# Finding a target formation energy among crystals that contain cadmium

We look for a formation energy of −0.922 eV/atom, within 0.100 eV/atom, among 11 crystals that contain cadmium. Each candidate is calculated in turn with PBEsol in GPAW. The mean nearest-neighbour distance of each candidate is known from earlier calculations:

```
candidate   structure  mean nearest-neighbour distance (Å)
CdTe           P3_121                               2.8257
Li6Tl5Cd         P3m1                               2.9146
SrCdF4           R-3m                               2.3571
V2ZnCdO7           C2                               1.7822
ZrCdF6           R-3m                               2.1858
MgZn2CdS4        P3m1                               2.3615
MgCd2HgTe4         Cm                               2.7948
MgAl4CdO8       F-43m                               1.9483
MgCd3Ge2        Pn-3m                               2.7857
CdCl2          rutile                               2.5900
Cd4SiGeO8        P3m1                               1.8847
```

To choose among the candidates, we use what earlier results show for crystals that contain cadmium: a larger mean nearest-neighbour distance mostly comes with a higher formation energy.

We start with SrCdF4. Its formation energy comes out as −3.027 eV/atom. Since the value lies below the target, we take Li6Tl5Cd, whose mean nearest-neighbour distance is larger at 2.9146 Å. Its result is −0.230 eV/atom. From the last two results, a straight line meets the target at a mean nearest-neighbour distance of roughly 2.7767 Å. Among those left, MgCd3Ge2 is nearest with 2.7857 Å, and its result is 0.003 eV/atom. For MgCd3Ge2 the value went the wrong way. This shows that mean nearest-neighbour distance is only a rough guide, and the search continues. Since the value lies above the target, we take MgZn2CdS4, whose mean nearest-neighbour distance is smaller at 2.3615 Å. Its result is −0.906 eV/atom. The result is within the tolerance. This is the crystal we were searching for.